Which of 13 crystals that contain selenium has a band gap of 1.9 eV, within 0.1 eV? You calculate the band gap for one candidate at a time with HSE06@PBE in GPAW. All calculations use geometries relaxed beforehand with PBEsol.

Here is the known mean atomic mass of each candidate.

```json
[
  {"candidate": "Pb2SeS", "structure": "Pmmn", "mean atomic mass (u)": 131},
  {"candidate": "Cd4Sn2Te3Se3", "structure": "P3m1", "mean atomic mass (u)": 109},
  {"candidate": "ZnHgSiSe4", "structure": "I-4", "mean atomic mass (u)": 87},
  {"candidate": "Cd10Te8SeS", "structure": "Pm", "mean atomic mass (u)": 113},
  {"candidate": "Na2Cd3Se2S2", "structure": "Cmm2", "mean atomic mass (u)": 67},
  {"candidate": "Zn5Se2S3", "structure": "C2", "mean atomic mass (u)": 58},
  {"candidate": "Mg3Hg3SeS5", "structure": "P31m", "mean atomic mass (u)": 76},
  {"candidate": "Sn2SeS3", "structure": "Imm2", "mean atomic mass (u)": 69},
  {"candidate": "ZrHf3Se8", "structure": "I-42m", "mean atomic mass (u)": 105},
  {"candidate": "Cs2HgSe", "structure": "Pm-3m", "mean atomic mass (u)": 136},
  {"candidate": "K2CdSe2O6", "structure": "R-3m", "mean atomic mass (u)": 40},
  {"candidate": "AlGa3TeSeS2", "structure": "P1", "mean atomic mass (u)": 63},
  {"candidate": "MgSe", "structure": "zinc blende", "mean atomic mass (u)": 52}
]
```

Past results for crystals that contain selenium guide the search. In these crystals a higher mean atomic mass mostly means a smaller band gap.

The first candidate is Cs2HgSe, and its band gap comes out as 1.0 eV. To raise the value, you take Cd4Sn2Te3Se3, with a lower mean atomic mass (109 u), and obtain 1.0 eV. The value is too low. Next is ZnHgSiSe4, whose mean atomic mass of 87 u is lower, and the result is 1.9 eV. That matches the target of 1.9 eV, and the search ends after three runs.